The task is to find the strain along [0001] under uniaxial stress that brings the phonon-limited hole mobility at 300 K of BN (wurtzite) to 365.8 cm²/(V s). A deviation of up to 9.0 cm²/(V s) is accepted. We use PBEsol in Quantum ESPRESSO. The mobility also draws on other calculations: HSE06 bands from VASP, and GGA electron–phonon couplings from Quantum ESPRESSO. The available settings are 0, +1.2, +2.4 and +3.6 %. No others can be used.

The search begins at 0 %, with a result of 490.9 cm²/(V s). The search started from an extreme setting. That run gave a value that was too high. All remaining settings therefore lie on one side. The next choice was +2.4 %, which gave 369.3 cm²/(V s). This is within the tolerance, and the search ends.